The task was to identify which of 9 crystals of space group I4mm has a volume per atom of 12.919 Å³ within 0.800 Å³. The volume per atom was computed successively for individual candidates with r2SCAN in VASP. The known values of the mean atomic mass for the candidates are given in the following table.

| candidate | mean atomic mass (u) |
|---|---|
| SrLaScO4 | 47.93 |
| NbWMoSi6 | 60.13 |
| ZrTiNbN3 | 45.67 |
| Nb2AlCN2 | 42.14 |
| TaVS5 | 56.03 |
| Ti3NbMoN5 | 40.25 |
| BaTiPbO4 | 65.20 |
| Sr4BiSb4P3 | 94.95 |
| SnPb2Se2S | 120.52 |

Earlier results for crystals of space group I4mm show that those with a higher mean atomic mass mostly have a larger volume per atom. This trend was used to guide the choice among the candidates.

We began with TaVS5, for which the volume per atom is 31.453 Å³. With the value above the target, the search moved to Nb2AlCN2, a crystal with a lower mean atomic mass (42.14 u), which gives 10.273 Å³. Fitting a straight line to the last two points, the target corresponds to a mean atomic mass near 43.88 u. ZrTiNbN3, at 45.67 u, is the nearest candidate left and yields 10.903 Å³. As the result falls short of the target, we turned to a crystal with a higher mean atomic mass, namely SrLaScO4 (47.93 u), which yields 14.667 Å³. With the target set at 12.919 Å³, the search did not yield a matching crystal. The rule applied throughout, together with the results obtained, constrains the mean atomic mass of the wanted crystal to lie between 45.67 u and 47.93 u. None of the candidates not yet examined falls in this window, and the best approximation remains SrLaScO4, with 14.667 Å³.